## Searching crystals that contain tungsten for a given formation energy

This section looks for one among 13 crystals that contain tungsten with a formation energy of -0.39 eV/atom, within 0.02 eV/atom. Candidates are calculated one at a time with PET-OMat-S+D3(BJ) in UPET.

The table below lists the volume per atom of each candidate. These values come from earlier calculations.

| candidate | volume per atom (Å³) |
|---|---|
| WTeSe (P-3m1) | 22.2 |
| WMoSe4 (C2/m) | 19.9 |
| W4TeSe6S (Cm) | 20.3 |
| WMoTe2Se2 (Pm) | 22.5 |
| WMoTe2S2 (Cm) | 21.4 |
| WMoSe2S2 (P-6m2) | 18.6 |
| W2Se3S (Pmm2) | 19.4 |
| WMoTe4 (C2/m) | 24.3 |
| WTeSe (P-6m2) | 22.1 |
| W3MoSe4S4 (Pm) | 18.8 |
| W3MoTeSe4S3 (Pm) | 19.6 |
| WMoTe2S2 (P-6m2) | 20.5 |
| WMoS4 (P-6m2) | 17.6 |

For crystals that contain tungsten, a larger volume per atom mostly goes with a higher formation energy. The search uses this as a guide.

The search begins with WMoTe2S2 (Cm), which gives -0.54 eV/atom. This falls short of the target. The next crystal, WMoTe2Se2, has a larger volume per atom of 22.5 Å³. Its result is -0.38 eV/atom. So this crystal meets the target of -0.39 eV/atom. The search stops.